The aim is to identify, among 16 crystals that contain tungsten, one with a Young's modulus of 180.0 GPa within 10.0 GPa, and to this end the candidates are calculated one at a time with SevenNet-0 in SevenNet. The table below gives the mean nearest-neighbour distance of the candidates, taken from earlier calculations.

\begin{tabular}{lr}
\hline
candidate & mean nearest-neighbour distance (Å) \\
\hline
WMo3N4 (C2/m) & 2.165 \\
CoNi2W (Pmmm) & 2.499 \\
WMoSi3Ge (Amm2) & 2.624 \\
W5Mo2 (Fmmm) & 2.728 \\
Mn3W (Fm-3m) & 2.529 \\
WMo7N8 (Cm) & 2.142 \\
TaW2Si6 (Fmmm) & 2.615 \\
VW3Si7Ge (Imm2) & 2.581 \\
V2W3C5 (P-6m2) & 2.158 \\
CrFe8W3 (P3m1) & 2.426 \\
MnFe4W (P6\_3mc) & 2.417 \\
VWN2 (Imm2) & 2.102 \\
CoWGe (P-62m) & 2.407 \\
ZrWC (P3m1) & 2.199 \\
RhW (WC type) & 2.748 \\
Cr2PtW (Ama2) & 2.463 \\
\hline
\end{tabular}

Among crystals that contain tungsten, a larger mean nearest-neighbour distance has mostly gone together with a lower Young's modulus in earlier results, which provides a guide for the search.

The first candidate is CoNi2W, and its Young's modulus is calculated to be 212.2 GPa.

Since this is too high, a crystal with a larger mean nearest-neighbour distance is taken next: TaW2Si6, with a mean nearest-neighbour distance of 2.615 Å, which gives 175.2 GPa.

It follows that this is the crystal being looked for, found after two runs.